Which of 11 crystals that contain oxygen has a density of 5.879 g/cm³, within 0.200 g/cm³? The density is calculated with PET-OMAD-S in UPET, one candidate at a time.

The candidates are listed below together with their known mean atomic masses.

```
candidate                 mean atomic mass (u)
KOs2O6 (Fd-3m)                           57.28
Hf3SnO8 (Pmmm)                           65.18
TaNb2VO10 (Cm)                           41.26
La3Mo2N3O4 (Immm)                        59.55
CaWO3 (cubic perovskite)                 54.38
BaZrAl2O6 (R32)                          37.85
ZrTi2O (Cmmm)                            50.74
TaW3O8 (Pmmm)                            71.71
Ba2ZrGeO6 (Fm-3m)                        53.45
VO2 (P4_2/mnm)                           27.65
TaNbO5 (P2_1/m)                          50.55
```

For crystals that contain oxygen, earlier results indicate that the mean atomic mass and the density tend to rise together: a higher mean atomic mass mostly means a higher density. The choice of candidates follows this. KOs2O6 is calculated first. Its density is 6.662 g/cm³. With the value too high, a candidate with a lower mean atomic mass follows. ZrTi2O, whose mean atomic mass is 50.74 u, gives 5.768 g/cm³. With a value of 5.768 g/cm³, ZrTi2O meets the target of 5.879 g/cm³, after two runs in total.